**Screening of crystals that contain sulfur with respect to band gap**

Among 12 crystals that contain sulfur, the one with a band gap of 3.645 eV, within 0.090 eV, was sought. The band gap was calculated for one candidate at a time at the PBE0 level with the unnamed plane-wave code. Prior to these calculations, all structures were relaxed at the r2SCAN level.

The candidates are listed below together with their known mean atomic mass.

| candidate | structure | mean atomic mass (u) |
|---|---|---|
| Cs2MnS2 | Ibam | 77.0 |
| ZrSO | P4/nmm | 46.4 |
| CdPbS2 | I4/mcm | 95.9 |
| Cd6Te3Se2S | P3m1 | 103.9 |
| AgGaS2 | R-3m | 60.4 |
| Ga2InAg3S6 | C2/m | 64.2 |
| Zn6Te3Se2S | P3m1 | 80.4 |
| GaIn2Ag3S6 | C2/m | 67.9 |
| Zn2CdSe2S | P3m1 | 72.2 |
| K2MnS2 | Ibam | 39.5 |
| CdHgSeS | Pmm2 | 106.0 |
| In2Cu2SeS3 | C2 | 66.5 |

Among crystals that contain sulfur, a higher mean atomic mass has been found in earlier results to go mostly with a smaller band gap, and the selection was guided accordingly. A value of 0.923 eV was obtained for the first candidate, CdPbS2. This result is too low, so a crystal with a lower mean atomic mass was chosen next: K2MnS2, whose mean atomic mass is 39.5 u. It gave 3.603 eV. This crystal matches the target of 3.645 eV within the tolerance and was accordingly taken as the result of the search.